Problem: determine the strain along [1-100] under uniaxial stress that gives SnTeSe (P3m1) a Fermi velocity of 6.59 ×10⁵ m/s ± 0.02 ×10⁵ m/s. Method: PBE+D3(BJ), as run in VASP. For this question, the available settings are -2.25, -1.5, -0.75 and 0 % only.

We begin at 0 %, which yields 6.94 ×10⁵ m/s.
An extreme setting was used first, and the value it produced is above the target. Because no setting lies further out, the search proceeds inward to -1.5 %, which gives 6.74 ×10⁵ m/s.
A straight line through the last two runs reaches the target at about -2.63 %. The nearest available setting is -2.25 %, which gives 6.58 ×10⁵ m/s.
This is within the tolerance, so the search ends.